Using PET-OMat-S in UPET, we calculate the longitudinal speed of sound of candidates from a set of 12 crystals that contain cadmium, one at a time, until one lies within 0.070 km/s of 4.444 km/s.

Earlier calculations give the volume per atom for each of the candidates, as listed below.

| candidate | volume per atom (Å³) |
|---|---|
| ZnInCdCuS4 (I-4) | 22.3 |
| MgCd3Te2Se2 (P3m1) | 32.5 |
| CrCdTe2 (R3m) | 33.2 |
| Zn2CdNiO4 (Amm2) | 14.0 |
| Zn3Cd5SeS7 (P3m1) | 24.3 |
| MgCd2HgS4 (P3m1) | 25.6 |
| ZnCd9Hg2S12 (Cm) | 25.8 |
| MgCdTe2 (P3m1) | 35.4 |
| KNbCdWO6 (F-43m) | 13.2 |
| MgZn2CdS4 (Amm2) | 22.3 |
| In2CdSnAsP3 (Cm) | 27.1 |
| MgZnCd2S4 (I-4) | 23.8 |

Earlier results for crystals that contain cadmium show that those with a larger volume per atom mostly have a lower longitudinal speed of sound. We use this to guide the choice. The first candidate is MgCdTe2, and its longitudinal speed of sound comes out as 3.355 km/s. To bring the result up, we choose In2CdSnAsP3, whose volume per atom of 27.1 Å³ is smaller. Its result is 4.402 km/s. This crystal meets the target of 4.444 km/s within the tolerance, so we stop after two runs.